At which biaxial strain in the (0001) plane does the density of Nb6WC2N5 (P3m1) reach 8.97 g/cm³, within 0.01 g/cm³? I ran MACE-MPA-0 calculations in MACE to find out. For this check, the available settings are 0, +0.5, +1 and +1.5 %, so the answer has to come from one of those.

At 0 % the result is 9.03 g/cm³.

Stretching a crystal usually lowers its density. Given that the value is too high, +1 % is the sensible next setting, and it gives 8.91 g/cm³.

Drawing a straight line through the last two results puts the target near +0.50 %. I ran the nearest setting, +0.5 %, and got 8.97 g/cm³.

That is within the tolerance, so the search stops here.